A search among crystals of four elements for a given effective hole mass

An effective hole mass of 0.062 mₑ, within 0.010 mₑ, is to be found among 9 crystals of four elements. Calculations with LDA in CP2K 2026.2 are carried out for one candidate at a time.

The minimum direct gap of each candidate is known from earlier calculations and is listed in the table below.

```
candidate	structure	minimum direct gap (eV)
Ga2InAs2P	I-4m2	0.324
Mg2GaAgSe4	I-42m	1.136
Ga4Te2SeS	Pm	0.565
Mg2ZnCdS4	I-42m	2.115
ZnCd2HgTe4	Pm	0.385
GaB2PN2	P3m1	1.430
Ga2In2AsP3	Pmm2	0.487
Cs2TiAg2Se4	P4_2/mcm	1.583
Cs2HgSnTe4	I-42m	1.031
```

For crystals of four elements, a larger minimum direct gap has mostly been found to go with a larger effective hole mass in earlier results, and the choice of the next candidate is guided accordingly.

A value of 0.380 mₑ results for GaB2PN2, the first candidate.

The value is too high. The next candidate is therefore Ga2InAs2P, whose minimum direct gap is smaller, at 0.324 eV, and for which 0.063 mₑ is obtained.

The result lies within the tolerance of the target, so this is the crystal that was looked for, and the search is concluded after two runs.